Finding the shear strain ε_xy that gives InP (zinc blende) a chosen energy above the undeformed crystal

We look for the shear strain ε_xy that brings the energy above the undeformed crystal of InP (zinc blende) to 4.1 meV/atom, within 0.3 meV/atom, using PBEsol calculations in the unnamed plane-wave code. The accessible settings are limited to +0.57, +0.86, +1.14, +1.43, +1.71 and +2 %.

At +0.86 % the first run gives 1.0 meV/atom.
The result so far is too low. As the energy rises as the crystal is deformed further, the search moves to +1.43 %, which yields 2.8 meV/atom.
The step helped but did not reach the target. A run further on, at +2 %, yields 5.5 meV/atom.
The runs at +1.43 % and +2 % bracket the target. A run at +1.71 %, between them, gives 4.0 meV/atom.
That is within the tolerance. The search stops here, after four runs.